# On the biaxial strain in the (001) plane required for a specified maximum atomic spin moment in Ta2Co11NiMo2 (Amm2)

The aim is to determine the biaxial strain in the (001) plane at which the maximum atomic spin moment of Ta2Co11NiMo2 (Amm2) reaches 0.316 μB to within 0.007 μB. The question is addressed through calculations with PBEsol in VASP. Runs were possible at -2.25, -1.5, -0.75 and 0 % only, and the discussion below is confined to these settings.

A first run is made at -0.75 %, yielding 0.303 μB. The result is too low. Since one run alone does not indicate the direction in which to proceed, a further calculation follows at -2.25 %, which yields 0.226 μB.

The last step moved the value in the wrong direction. The next calculation is therefore made on the other side, at 0 %, and gives 0.336 μB. It follows that none of the available settings satisfies the criterion. The target of 0.316 μB lies between the values obtained at -0.75 % and 0 %, two neighbouring settings, but each deviates by more than the tolerance. The smaller deviation belongs to -0.75 %, at 0.303 μB. By linear interpolation, the target would be reached at approximately -0.45 %.